Biaxial strain in its plane as a control parameter for the ionisation energy of HfSe2 (single layer)

At which biaxial strain in its plane does the ionisation energy of HfSe2 (single layer) reach 5.662 eV, within 0.010 eV? This section answers the question with LDA calculations in GPAW. Calculations are available only at -0.8, 0, +0.8 and +1.6 %.

The initial run is made at 0 % and gives 5.574 eV. This is too low, and a single run does not show which direction raises it, so a second run is made at -0.8 %. It gives 5.483 eV.

From a linear estimate through the last two points, the target lies at about +0.77 %. The next run therefore uses +0.8 % and gives 5.660 eV. The result is close enough to 5.662 eV to lie within the tolerance, so the search stops here.

For reference, the runs described above are listed below in the sequence in which they were made.

| strain (%) | ionisation energy (eV) |
|---|---|
| 0 | 5.574 |
| -0.8 | 5.483 |
| 0.8 | 5.660 |